The aim is to find the biaxial strain in its plane at which TiSnSe4 (single layer) has a mean nearest-neighbour distance of 2.6316 Å, within 0.0020 Å. Method: PBE in GPAW. The available settings are 0, +1.2, +2.4 and +4.8 %, and no others can be run.

Starting at 0 % gives 2.6138 Å.
So far the result is too low. Because stretching a crystal usually moves its atoms apart, the search moves to +1.2 %, which gives 2.6232 Å.
A straight line through the two latest runs points to about +2.3 %. The run at +2.4 %, closest to it, gives 2.6324 Å.
Close enough to the target. Search finished after three runs.